### Which of the crystals that contain manganese has the wanted maximum atomic spin moment?

Out of 10 crystals that contain manganese, which one has a maximum atomic spin moment of 2.8 μB (within 0.1 μB)? To find out, we calculated the maximum atomic spin moment for the candidates one after the other, using PBE in Quantum ESPRESSO 7.5. For each candidate, the volume per atom is known from previous calculations:

| candidate | structure | volume per atom (Å³) |
|---|---|---|
| MnPC | Pmm2 | 10.7 |
| MnCoPd2 | Pmmm | 14.1 |
| MnS | I-4m2 | 20.7 |
| Na2MnCl4 | Pbam | 23.4 |
| NaLiMn2S4 | Pm | 22.0 |
| Mn6SiGeC2 | P4/mmm | 10.7 |
| MnPtO4 | Cmmm | 10.3 |
| MnCoTeSe | P3m1 | 18.8 |
| MnPtTe2 | P-3m1 | 22.3 |
| MnIrSi | Pnma | 14.0 |

Earlier results for crystals that contain manganese show that those with a larger volume per atom mostly have a larger maximum atomic spin moment. We used this to guide which candidate to try.

We started with MnCoTeSe, which gives 3.7 μB.

This is too high, so next we tried a crystal with a smaller volume per atom: MnCoPd2, whose volume per atom is 14.1 Å³. It gives 3.7 μB.

The result is too high. MnPC, with a volume per atom of 10.7 Å³, is a candidate with a smaller volume per atom, and it gives 2.8 μB.

This crystal fits the target of 2.8 μB, and the search ends after three runs.